# Screening crystals that contain cadmium for a target formation energy

Worked exercise: from a list of 11 crystals that contain cadmium, identify one with a formation energy of −0.406 eV/atom, give or take 0.020 eV/atom. The calculations use LDA in GPAW and are done one by one.

For every candidate the mean atomic mass is known beforehand, as listed here.

```
candidate	mean atomic mass (u)
In2CdSe4 (I-4)	93.99
MgCdHgS3 (P3m1)	72.25
Cd3Te2Se (P3m1)	111.90
BeCdO2 (Pmn2_1)	38.36
MgCdSe2 (P-6m2)	73.66
Cd3PbSe4 (Cm)	107.54
Cd8SeS7 (P3m1)	75.17
BeCdSeS (P3m1)	58.11
Cd3HgTe3S (Ima2)	119.08
MgZnCd2Te4 (P3m1)	103.11
Cd2SnS3 (P-3m1)	73.28
```

Previous results for crystals that contain cadmium suggest that a higher mean atomic mass generally accompanies a higher formation energy. The choice of candidate is guided by this.

Starting with BeCdO2, the calculation gives −1.981 eV/atom. Too low, so a higher mean atomic mass is wanted. We take Cd3HgTe3S (119.08 u), which yields −0.353 eV/atom. A linear estimate from the last two results points to a mean atomic mass of roughly 116.45 u. Among those not yet tried, Cd3Te2Se lies nearest with 111.90 u, and we obtain −0.407 eV/atom. That matches the target of −0.406 eV/atom, so this crystal is the one sought.